This section describes a search: at which pressure does the c-axis product of resistivity and mean free path of TaB2 (P6/mmm) come to 5.54 ×10⁻¹⁶ Ω m², within 0.01 ×10⁻¹⁶ Ω m²? The calculations were done with r2SCAN, using the unnamed plane-wave code. For this question the available settings are 0, 2, 4 and 8 GPa. Intermediate values cannot be run.

A first run at 4 GPa yields 5.46 ×10⁻¹⁶ Ω m². This is too low, and one run does not tell us which way to go, so a second run is made at 0 GPa. It gives 5.54 ×10⁻¹⁶ Ω m². The result lies within the tolerance, which completes the search after two runs.